# Searching crystals of two elements for a target transverse speed of sound

Which of 14 crystals of two elements has a transverse speed of sound of 6.2 km/s, within 0.2 km/s? We calculate the transverse speed of sound with PBE in the unnamed plane-wave code, one candidate at a time.

The volume per atom of each candidate is known from earlier calculations and appears below.

```json
[
  {"candidate": "LiPb", "structure": "CsCl type", "volume per atom (Å³)": 22.7},
  {"candidate": "NbW", "structure": "Cmmm", "volume per atom (Å³)": 16.9},
  {"candidate": "Pd2Si", "structure": "I4/mmm", "volume per atom (Å³)": 15.7},
  {"candidate": "SrAl2", "structure": "cubic Laves", "volume per atom (Å³)": 23.7},
  {"candidate": "Cu2S", "structure": "Cmcm", "volume per atom (Å³)": 16.9},
  {"candidate": "YZn", "structure": "CsCl type", "volume per atom (Å³)": 22.9},
  {"candidate": "Si3N4", "structure": "P6_3/m", "volume per atom (Å³)": 10.6},
  {"candidate": "HfB2", "structure": "P6/mmm", "volume per atom (Å³)": 10.0},
  {"candidate": "ZrSi2", "structure": "Fddd", "volume per atom (Å³)": 16.7},
  {"candidate": "RuGe", "structure": "CsCl type", "volume per atom (Å³)": 14.0},
  {"candidate": "Fe4C", "structure": "Pm-3m", "volume per atom (Å³)": 10.6},
  {"candidate": "CoAu3", "structure": "Cu3Au type", "volume per atom (Å³)": 16.7},
  {"candidate": "Ge2B13", "structure": "R-3m", "volume per atom (Å³)": 9.4},
  {"candidate": "SiC7", "structure": "P3m1", "volume per atom (Å³)": 6.9}
]
```

For crystals of two elements, earlier results link a larger volume per atom to a lower transverse speed of sound in most cases. The search uses this to pick candidates.

The candidate RuGe goes first and gives 2.6 km/s. The result falls short of the target. We move to a smaller volume per atom and pick SiC7 (6.9 Å³), which gives 9.9 km/s. Since the value is too high, we choose Si3N4, whose volume per atom is larger at 10.6 Å³. Its result is 6.2 km/s. The value falls within the tolerance, which makes this the crystal the search looks for.